You vary the biaxial strain in the (001) plane for K6ZnCdH10 (I-42m) until its in-plane stress comes to 0.57 GPa within 0.06 GPa. The calculations run in VASP with r2SCAN. For this task, you pick your runs from -2, -1, +1 and +2 % and from nothing else.

At -2 %, the first calculation yields -0.64 GPa. The current value is too low. From physics we know that more stretching needs more tensile stress, so +1 % is the sensible next choice. It yields 0.28 GPa. Drawing a straight line through the last two results puts the target near +1.9 %. The run at +2 %, the nearest setting, gives 0.55 GPa. This lies within the tolerance, so the search stops.